The strain along [100] under uniaxial stress at which the transverse strain of AlGaIn4P6 (Cm) attains 1.0 %, to within 0.1 %, is to be determined. For this purpose, calculations are carried out with PET-MAD-S 1.6 using UPET. The settings open to calculation are restricted to -3, -1.5, +1.5 and +3 %.

A value of 0.5 % results from the first run, at -1.5 %. The value obtained so far is too low. Since a crystal that is stretched in one direction usually shrinks across it, the next run is made at -3 %, which gives 1.0 %. This is within the tolerance, and the search ends.